Calculations with r2SCAN, run in VASP, are used here to find which of 10 sheets that contain oxygen has an electron affinity of 5.395 eV, within a tolerance of 0.200 eV, testing one candidate at a time. These calculations start from structures that had already been relaxed, using PBEsol rather than the method applied here. Earlier calculations already provide the band gap of each candidate, as listed below.

```
candidate,band gap (eV)
ZrSnO4,3.3
AlClO,6.8
ZrMo2O8,3.7
ZnO,1.4
SnO,2.9
NiCl2O8,3.1
GeSiO3,4.8
NbI2O,1.2
Sb2O3,4.0
ZrHfO4,5.1
```

Previous results for sheets that contain oxygen point to a pattern. Those with a larger band gap tend to have a smaller electron affinity, and this pattern steers the search. We start with NiCl2O8. Its electron affinity is 5.628 eV. Too high, so we move to a larger band gap. The choice is ZrMo2O8, whose band gap is 3.7 eV, and its result is 5.499 eV. The value now falls within the accepted range around the target, so this is the crystal the search was after.